The search covers 13 films with (11-20) faces that contain cadmium. Target: a work function of 3.75 eV, within 0.04 eV. Each candidate is calculated in turn, with PBEsol in VASP 6.6.1.

The mean nearest-neighbour distance of every candidate is known from earlier calculations. It is listed below.

```json
[
  {"candidate": "Cd3Se2S(11-20)", "crystal structure": "P-3m1", "film": "5.9 Å", "mean nearest-neighbour distance (Å)": 2.7135},
  {"candidate": "Cd2SeS(11-20)", "crystal structure": "R-3m", "film": "5.9 Å", "mean nearest-neighbour distance (Å)": 2.6898},
  {"candidate": "ZnCdNiSn(11-20)", "crystal structure": "P3m1", "film": "4.2 Å", "mean nearest-neighbour distance (Å)": 2.4755},
  {"candidate": "Cd2SnTeSe2(11-20)", "crystal structure": "P-3m1", "film": "6.3 Å", "mean nearest-neighbour distance (Å)": 2.8218},
  {"candidate": "Al4CdPt(11-20)", "crystal structure": "R-3m", "film": "4.3 Å", "mean nearest-neighbour distance (Å)": 2.5265},
  {"candidate": "Cd2NF(11-20)", "crystal structure": "R-3m", "film": "3.5 Å", "mean nearest-neighbour distance (Å)": 2.2101},
  {"candidate": "CdSnAsP(11-20)", "crystal structure": "R3m", "film": "6.4 Å", "mean nearest-neighbour distance (Å)": 2.5092},
  {"candidate": "Sr5Al3Ga5Cd2(11-20)", "crystal structure": "–", "film": "11 Å, Cd at the surface", "mean nearest-neighbour distance (Å)": 2.8209},
  {"candidate": "CdSnAs2(11-20)", "crystal structure": "R-3m", "film": "8.0 Å", "mean nearest-neighbour distance (Å)": 2.7093},
  {"candidate": "CdSnP2(11-20)", "crystal structure": "R3m", "film": "6.2 Å", "mean nearest-neighbour distance (Å)": 2.4786},
  {"candidate": "LiCdO2(11-20)", "crystal structure": "R-3m", "film": "8.0 Å", "mean nearest-neighbour distance (Å)": 2.0322},
  {"candidate": "CdSnTe2(11-20)", "crystal structure": "R-3m", "film": "6.5 Å", "mean nearest-neighbour distance (Å)": 2.9083},
  {"candidate": "CdAg(11-20)", "crystal structure": "–", "film": "8 Å, Ag at the surface", "mean nearest-neighbour distance (Å)": 2.8315}
]
```

Among films with (11-20) faces that contain cadmium, a larger mean nearest-neighbour distance mostly goes with a smaller work function. Earlier results show this. The choice of candidate follows it.

1. Candidate one is Al4CdPt(11-20). Result: 4.24 eV.
2. Too high. Sr5Al3Ga5Cd2(11-20), with a larger mean nearest-neighbour distance of 2.8209 Å, comes next. It yields 3.73 eV.

This crystal fits the requirement. No further candidates are needed.